Task: find the biaxial strain in the (001) plane at which the mean nearest-neighbour distance of CaSiO3 (cubic perovskite) reaches 1.9414 Å within 0.0010 Å, using SevenNet-0 calculations in SevenNet 0.13.0. The available settings are -2.25, -1.5, -0.75 and 0 %, and no others.

First, at 0 %, the result is 1.9518 Å.

Because stretching a crystal usually moves its atoms apart, a value that is too high calls for -0.75 %. Result: 1.9421 Å. This matches 1.9414 Å within the tolerance. The search ends after two runs.